For WSiC2 (P3m1), we look for the biaxial strain in the (0001) plane giving a mean nearest-neighbour distance of 1.9457 Å, accepting results within 0.0007 Å. The calculations use PET-OMat-S in UPET. Only the settings -1, -0.5, 0, +0.5 and +1 % are available for runs in this workflow.

The first run, at 0 %, gives 1.9417 Å.

Because stretching a crystal usually moves its atoms apart and the current value is too low, the workflow selects +0.5 % as the next setting. It returns 1.9454 Å.

That is within the tolerance of the target value, and no further runs are needed.